**Setting the volume per atom of Ga2CdSe4 (I-4) by biaxial strain in the (001) plane**

The goal is the biaxial strain in the (001) plane at which Ga2CdSe4 (I-4) has a volume per atom of 26.943 Å³, to within 0.020 Å³. Each run uses SevenNet-l3i5 in SevenNet. Only -1.5, -1, -0.5 and 0 % are open to calculation.

At 0 %, the result is 27.179 Å³.

So far the result is too high. We know that stretching a crystal usually gives it more volume. That points to -1 %, which gives 26.942 Å³.

This is within the tolerance. The search ends.

For exactly 26.943 Å³, interpolation suggests about -0.996 %.